The aim of this search is the biaxial strain in the (001) plane that brings the volume per atom of LuYTa2O8 (C2) to 12.278 Å³ within 0.030 Å³. All runs use r2SCAN in VASP. Runs are possible only at -2.4, -1.2, 0, +1.2 and +2.4 %, so the answer has to come from these settings.

I started at -2.4 %, which gives 11.780 Å³. The value so far was too low. Since stretching a crystal usually gives it more volume, I moved to -1.2 %, on the side this points to, and obtained 11.940 Å³. A straight line through the last two runs reaches the target at about +1.3 %. The nearest available setting is +1.2 %, which gives 12.271 Å³. This meets the target within the tolerance, so I concluded the search after three runs.